The task is to find, among 16 crystals that contain silicon, one whose minimum direct gap is 1.6 eV to within 0.2 eV. Each candidate is calculated in turn with optB88-vdW in CP2K 2026.2.

We start from known values. The volume per atom of each candidate has been calculated before, and the table shows the results.

```json
[
  {"candidate": "Si3Ge5", "structure": "Cm", "volume per atom (Å³)": 22.573},
  {"candidate": "HfSiGeN4", "structure": "Cm", "volume per atom (Å³)": 11.095},
  {"candidate": "Si4Ge", "structure": "R-3m", "volume per atom (Å³)": 21.042},
  {"candidate": "SrCaSi", "structure": "Pnma", "volume per atom (Å³)": 29.853},
  {"candidate": "ZnAg2SiSe4", "structure": "I-4", "volume per atom (Å³)": 25.065},
  {"candidate": "Si2Ge3Sn", "structure": "Imm2", "volume per atom (Å³)": 24.473},
  {"candidate": "Si2GeO6", "structure": "C222", "volume per atom (Å³)": 14.680},
  {"candidate": "Lu2Si2O7", "structure": "C2/m", "volume per atom (Å³)": 12.693},
  {"candidate": "SiC", "structure": "R-3m", "volume per atom (Å³)": 11.086},
  {"candidate": "Si2SnO6", "structure": "C222", "volume per atom (Å³)": 16.184},
  {"candidate": "TiSi3O8", "structure": "C2/m", "volume per atom (Å³)": 8.634},
  {"candidate": "Si3Ge2C5", "structure": "P3m1", "volume per atom (Å³)": 11.195},
  {"candidate": "SiPbP2", "structure": "P3m1", "volume per atom (Å³)": 27.197},
  {"candidate": "SnSiO4", "structure": "I4_1/a", "volume per atom (Å³)": 10.314},
  {"candidate": "Si3Sn", "structure": "P-4m2", "volume per atom (Å³)": 24.007},
  {"candidate": "HfSiO4", "structure": "I4_1/amd", "volume per atom (Å³)": 10.773}
]
```

We can be guided by a trend seen before in crystals that contain silicon: those with a larger volume per atom mostly have a smaller minimum direct gap. A calculation for HfSiGeN4 comes first and yields 0.3 eV. Too low. We therefore choose TiSi3O8, whose volume per atom is smaller (8.634 Å³), and find 1.7 eV. This is the crystal we were looking for, so the search ends after two runs.